### The biaxial strain in the (001) plane at which GeSnO4 (P2_1/c) reaches a target band gap

For GeSnO4 (P2_1/c), we search for the biaxial strain in the (001) plane at which the band gap equals 2.873 eV within 0.010 eV. All runs use GLLB-SC in GPAW. The calculations start from structures already relaxed with PBEsol. Only -1, -0.5, 0, +0.5 and +1 % are available as settings for the runs.

A first run at -1 % returns 3.119 eV. We start at the end of the available settings, and the value comes out too high. The remaining settings all lie on one side, so we take -0.5 % next and find 3.054 eV.

A linear estimate puts the target at about +0.89 %. The closest available setting is +1 %, which yields 2.873 eV. This matches the target 2.873 eV within the tolerance, so no further run is needed. The search uses three runs.